### Finding the strain along [0001] under uniaxial stress that gives ScAl2InO6 (R3) the minimum direct gap I want

The question is at which strain along [0001] under uniaxial stress the minimum direct gap of ScAl2InO6 (R3) reaches 3.00 eV, within 0.02 eV, and PBE calculations in VASP are used to find it. Only -4.5, -3, -1.5 and 0 % are available as settings for the runs.

At 0 %, the first result is 3.42 eV. The first run used the setting at the very end of the range, and its result was too high, so the search continued with the settings on the only side left, beginning with -3 %. It gave 3.15 eV.

Following a linear estimate based on the last two runs, the target lies near -4.7 %. The nearest available choice, -4.5 %, gives 3.00 eV. With 3.00 eV at -4.5 %, the target of 3.00 eV is reached within tolerance, which took three runs.